The aim is to find the biaxial strain in the (100) plane at which KMgAs (P4/nmm) has a strain normal to the plane of −0.551 %, within 0.100 %. Method: PBE in VASP 6.6.1. Calculations can be done at -3, -1.5, +1.5 and +3 % and at no other setting.

The first run, at −3 %, gives 1.197 %.

The value so far is too high. Since a crystal that is stretched in a plane usually gets thinner across it, the next setting is +1.5 %. It gives −0.492 %.

Close enough to the target. Search finished after two runs.